Biaxial strain in the (100) plane as a handle on the band gap of TeSeO4 (Ima2)

The question here is which biaxial strain in the (100) plane brings the band gap of TeSeO4 (Ima2) to 2.84 eV, with a tolerance of 0.02 eV. The runs were done with PBEsol in GPAW. We took the structures as relaxed with r2SCAN and did not relax them again. The set of possible settings is limited to -4.5, -3, -1.5 and 0 %.

The first run, at -3 %, gives 2.65 eV. This is too low, and one run does not tell us which way to go. A second run at -1.5 % gives 2.74 eV. From the last two runs, a linear estimate places the target at about +0.2 %. At 0 %, the nearest available setting, we obtain 2.83 eV. The run at 0 % gives 2.83 eV, which meets the target of 2.84 eV. This took three runs.